### The work function of films that contain sulfur: a search for a target value

The task is to find a crystal with a work function of 4.810 eV among 13 films that contain sulfur. A result within 0.080 eV counts. We run PBEsol in GPAW 26.7.0, one candidate at a time. Before we start, here is the mean nearest-neighbour distance of each candidate, taken from earlier calculations.

```
candidate,crystal structure,film,mean nearest-neighbour distance (Å)
LiTiS2(10-10),P-3m1,5.9 Å,2.4029
PdSeS(010),P2_1/c,8.6 Å,2.2644
GaInS3(001),C2/m,14.0 Å,2.3543
YS(001),rock salt,16.4 Å,2.6662
InS(010),Pnnm,5.3 Å,2.6337
Ni3S2(0001),R32,9.3 Å,2.1927
NiSeS(001),P2_1/c,11.4 Å,2.2711
TaNbCS(010),Imm2,9.5 Å,2.2618
CsCoCuS2(100),I-4m2,7.7 Å,2.4547
HfSO(100),–,"7 Å, S at the surface",2.1729
KCrS2(11-20),R-3m,5.4 Å,2.4691
Rb3AuHg2S3(100),–,"10 Å, Hg at the surface",2.7931
Na3S2O4(010),–,"8 Å, S at the surface",1.7615
```

Among films that contain sulfur, a larger mean nearest-neighbour distance mostly goes with a smaller work function. This guides our choice.

We begin with Rb3AuHg2S3(100). Its calculated work function is 3.856 eV.

Since the value is too low, a crystal with a smaller mean nearest-neighbour distance is chosen next. This is KCrS2(11-20), with 2.4691 Å, and it gives 3.224 eV.

Against expectation, KCrS2(11-20) moved us away from the target. The mean nearest-neighbour distance does not settle everything. We continue the search. To bring the value up, the next candidate has a smaller mean nearest-neighbour distance: HfSO(100) (2.1729 Å). The result is 4.222 eV.

With the result below the target, the search moved to Na3S2O4(010), whose mean nearest-neighbour distance is smaller at 1.7615 Å, and obtained 4.836 eV.

This crystal meets the target, 4.810 eV, and we stop after four runs.